Matching a desired work function within films that contain carbon

The aim is to find, among 11 films that contain carbon, a crystal whose work function is 3.549 eV within 0.050 eV. Each candidate is calculated in turn with PBE in GPAW 26.7.0. For each candidate, the mean nearest-neighbour distance has been calculated before. These values are summarised in the table that follows.

| candidate | crystal structure | film | mean nearest-neighbour distance (Å) |
|---|---|---|---|
| FeBC(10-10) | P6_3mc | 4.7 Å | 1.686 |
| SiGe2C(11-20) | P3m1 | 9.0 Å | 2.093 |
| Si5C(11-20) | P3m1 | 5.4 Å | 2.115 |
| Ta2NbC3(110) | I4/mmm | 6.7 Å | 2.158 |
| Ti2TaC3(010) | Immm | 8.8 Å | 2.129 |
| TaVC2(10-10) | R-3m | 3.6 Å | 2.044 |
| ZrTa2C3(001) | Immm | 14.5 Å | 2.225 |
| SiC(010) | Cm | 7.0 Å | 1.708 |
| HfC(001) | rock salt | 4.7 Å | 2.220 |
| NbC(001) | rock salt | 6.7 Å | 2.166 |
| HfTa2C3(001) | – | 10 Å, Ta at the surface | 2.216 |

Earlier results for films that contain carbon show that those with a larger mean nearest-neighbour distance mostly have a smaller work function. This guides the choice among the candidates.

1. The first candidate is HfC(001), with a work function of 3.093 eV.
2. The value lies below the target. The next choice is SiGe2C(11-20), with a smaller mean nearest-neighbour distance of 2.093 Å. It gives 4.571 eV.
3. A linear estimate from the last two results places the target near a mean nearest-neighbour distance of 2.181 Å. The closest remaining candidate is NbC(001), at 2.166 Å, which gives 3.545 eV.

The crystal therefore meets the target. No further candidates were examined.